Among 14 films with (001) faces that contain tellurium, we look for one with a surface energy of 0.280 J/m², within 0.020 J/m². The surface energy is calculated with PBEsol in GPAW for one candidate after another.

For each candidate, the table lists the mean nearest-neighbour distance from earlier calculations.

| candidate | crystal structure | film | mean nearest-neighbour distance (Å) |
|---|---|---|---|
| RbHfAgTe3(001) | P2_1/m | 10.0 Å | 2.9065 |
| KNaTe(001) | Pnma | 13.9 Å | 3.1664 |
| CoCuTe4(001) | P2_1/c | 9.5 Å | 2.5126 |
| SnTe2(001) | Pa-3 | 3.7 Å | 2.7981 |
| TeSe(001) | P4/mmm | 9.4 Å | 2.7920 |
| Ag2Te(001) | P2_1/c | 15.2 Å | 2.7669 |
| ReTeS(001) | F-43m | 10.0 Å | 2.4494 |
| LaTe(001) | rock salt | 6.4 Å | 3.1871 |
| MnTe2(001) | Pa-3 | 6.3 Å | 2.5686 |
| RhTe2(001) | Pa-3 | 12.9 Å | 2.6065 |
| GeTe(001) | rock salt | 8.5 Å | 2.7669 |
| TeO2(001) | P4_32_12 | 5.6 Å | 1.8908 |
| CaTe(001) | rock salt | 9.4 Å | 3.1051 |
| PbTe(001) | rock salt | 9.6 Å | 3.1260 |

For films with (001) faces that contain tellurium, earlier results suggest that mean nearest-neighbour distance and surface energy mostly move in opposite directions. A candidate with a larger mean nearest-neighbour distance is therefore likely to have a lower surface energy, and we choose accordingly.

Starting with CoCuTe4(001), we obtain 0.543 J/m². This is too high, so we turn to a crystal with a larger mean nearest-neighbour distance: RbHfAgTe3(001), whose mean nearest-neighbour distance is 2.9065 Å. It gives 0.281 J/m². The search is finished, since this crystal comes close enough to 0.280 J/m². It took two runs.